### Finding the pressure at which CO2 (Pnma) reaches a target band gap

The question addressed here is which pressure brings the band gap of CO2 (Pnma) to 8.462 eV, to within 0.008 eV, and it is answered by a series of HSE06+D3 calculations with VASP 6.6.1. The setup permits computations at 0, 0.5, 1, 1.5 and 2 GPa, and no further settings are included in the series.

The first run, at 0 GPa, gives 8.371 eV. With the first run placed at the outermost setting and its result below the target, every remaining candidate lies on one side. The next step is 1 GPa, and it gives 8.463 eV. Since this falls inside the tolerance, the search ends, after two runs in total.